# Finding the strain along [001] under uniaxial stress at which Cd6TeSe3S2 (Pm) reaches a wanted minimum direct gap

For Cd6TeSe3S2 (Pm), we ask which strain along [001] under uniaxial stress gives a minimum direct gap of 1.130 eV, with a tolerance of 0.006 eV, and answer it with HSE06@PBE runs in GPAW. Before the calculations, the structures were relaxed using r2SCAN. Runs can be performed at -1.6, -0.8, 0, +0.8 and +1.6 %, but not at any intermediate setting.

The first calculation, at 0 %, yields 1.078 eV. The value is below the target. A second run at -1.6 % is needed to find the direction, and gives 1.132 eV. That result meets the target of 1.130 eV within the tolerance, and we stop after two runs.